Which of 11 crystals that contain indium had an effective electron mass of 0.064 mₑ, to within 0.007 mₑ, was determined by calculating one candidate at a time with PBE+D3(BJ) in CP2K 2026.2.

The band gap of each candidate was known from earlier calculations and is listed in the table below.

| candidate | structure | band gap (eV) |
|---|---|---|
| AlGaInP3 | Imm2 | 1.474 |
| GaInCdO4 | R3m | 0.595 |
| GaIn5Se6 | Cm | 0.318 |
| AlGa2InS6 | R3 | 0.925 |
| In2S3 | Cc | 1.447 |
| Al3In5As4P4 | Cm | 0.590 |
| AlGa2InO6 | R3 | 2.418 |
| AlGaIn2O6 | Cm | 1.579 |
| AlGa2InAs4 | P-4m2 | 0.337 |
| InB5Sb3N3 | C2 | 0.481 |
| AlInCdO4 | R3m | 0.961 |

Since earlier results for crystals that contain indium had mostly paired a larger band gap with a larger effective electron mass, this relation was used to pick the next candidate.

First, GaInCdO4 was calculated, giving 0.135 mₑ. This was too high, so a crystal with a smaller band gap came next: GaIn5Se6, with 0.318 eV. It gave 0.069 mₑ. This crystal met the tolerance, and the search stopped after two runs.